For CdCu2SnTe2S2 (Fmm2), we look for the biaxial strain in the (001) plane at which the mean nearest-neighbour distance comes to 2.4335 Å within 0.0010 Å. All runs use PBEsol and are done in VASP 6.6.1. Runs can be done at 0, +1, +2 and +3 %, but not at any setting in between or beyond.

Our starting point is 0 %, which gives 2.4251 Å. So far the value is too low. Since stretching a crystal usually moves its atoms apart, the next setting to try is +2 %, which gives 2.4420 Å. A linear estimate from the last two runs points to about +1.0 %. We use +1 %, the nearest setting we can run, and obtain 2.4335 Å. This lies within the tolerance, and we stop here after three runs.